Which of 10 crystals that contain aluminium has a band gap of 2.8 eV, within 0.1 eV? We calculate the band gap for one candidate at a time, with GLLB-SC in GPAW. The geometries are those relaxed with PBE, not with the method used for the values. Each candidate comes with a known mean atomic mass, listed below.

| candidate | mean atomic mass (u) |
|---|---|
| ScAl2GaN4 (Cm) | 28 |
| Al5InP6 (Cm) | 36 |
| Al2HgS4 (spinel) | 55 |
| Al2GaAs3 (P3m1) | 58 |
| GaAlP2 (Pmc2_1) | 40 |
| Al5GaN6 (P3m1) | 24 |
| AlN (zinc blende) | 20 |
| Al2GaP3 (Cm) | 36 |
| YAl2InN4 (P-42m) | 39 |
| Al3InN4 (P3m1) | 31 |

The choice follows a trend from earlier results for crystals that contain aluminium: a higher mean atomic mass mostly comes with a smaller band gap.

We start with YAl2InN4. The result is 2.6 eV. Too low. Al2GaP3 has a lower mean atomic mass, 36 u. Its result is 2.8 eV. So this crystal is the one we want. The search ends.